Question: at which biaxial strain in the (010) plane does the density of Nb2NiS5 (Cmcm) reach 4.54 g/cm³, within 0.01 g/cm³? Calculations with PBE+D3(BJ) in GPAW answer it. Runs are available only at -2.25, -1.5, -0.75 and 0 %.

Starting at 0 % gives 4.49 g/cm³.
The value is too low, and stretching a crystal usually lowers its density. So -1.5 % comes next. It gives 4.58 g/cm³.
A straight line through the last two runs reaches the target at about -0.83 %. The nearest setting available is -0.75 %. It gives 4.54 g/cm³.
That is close enough to 4.54 g/cm³. Search done after three runs.